To identify a crystal with a maximum zone-centre phonon frequency without LO shift of 179.07 cm⁻¹ (tolerance 20.00 cm⁻¹) among 12 crystals with the wurtzite structure, candidates were calculated sequentially with SevenNet-0 in SevenNet 0.13.0.

Values of volume per atom for each candidate, from earlier calculations, are listed below.

| candidate | volume per atom (Å³) |
|---|---|
| HgSe | 30.9 |
| AlN | 10.6 |
| InAs | 29.6 |
| MnO | 14.1 |
| CdSe | 30.0 |
| GaN | 11.7 |
| InN | 16.1 |
| InC | 17.5 |
| GaAs | 23.8 |
| MgS | 23.1 |
| BN | 6.0 |
| CdO | 17.0 |

The selection uses a trend from earlier results for crystals with the wurtzite structure: where the volume per atom is larger, the maximum zone-centre phonon frequency without LO shift is mostly lower.

Starting with CdO, the result is 418.68 cm⁻¹.

Since the value is above the target, MgS is chosen next for its larger volume per atom of 23.1 Å³. It yields 308.86 cm⁻¹.

A straight line through the last two results puts the target at a volume per atom of about 30.3 Å³. Of the remaining candidates, CdSe comes nearest (30.0 Å³), and it gives 167.11 cm⁻¹.

This crystal is the one sought, and the search ends.